### Screening crystals of space group P3m1 by Fermi velocity

This section describes a search over 9 crystals of space group P3m1. The target is a Fermi velocity of 3.085 ×10⁵ m/s, with a tolerance of 0.200 ×10⁵ m/s, and each Fermi velocity is computed with PBE in SIESTA, one candidate at a time.

Below are the candidates together with their known mean atomic mass.

| candidate | mean atomic mass (u) |
|---|---|
| HfMoN | 96.1 |
| TiSiSnC | 51.7 |
| VWC | 82.3 |
| NiCuRu | 74.4 |
| NbWC | 96.3 |
| Fe2CoNi | 57.3 |
| TaWC | 125.6 |
| PdTeSe | 104.3 |
| TiAl2Ni | 40.1 |

Among crystals of space group P3m1, a higher mean atomic mass mostly goes with a higher Fermi velocity, according to earlier results. This guided which candidate to try next.

The search begins with NbWC. Its Fermi velocity is 6.237 ×10⁵ m/s.

The result is above the target. We therefore pick TiSiSnC, whose mean atomic mass is lower at 51.7 u, and obtain 1.896 ×10⁵ m/s.

A straight-line estimate through the latest two results gives a mean atomic mass of about 63.9 u. Of the candidates not yet calculated, Fe2CoNi lies nearest, at 57.3 u, and yields 2.584 ×10⁵ m/s.

Too low, so we move to a higher mean atomic mass. The candidate NiCuRu has 74.4 u and gives 2.947 ×10⁵ m/s.

This is the crystal we were looking for, so the search ends here.